The task is to bring the Poisson's ratio of Al2S3 (R-3c) to 0.340, within 0.004, by changing the share of Al replaced by In. Each run is a PBEsol calculation in the unnamed code. We can only run the calculation at 0, 25, 50, 75 and 100 %. No other settings are available.

The first run, at 25 %, gives 0.294. The value is too low. We do not yet know the direction, so a second run is made at 75 %. The result is 0.339. It is within the tolerance. So two runs were enough to reach the target.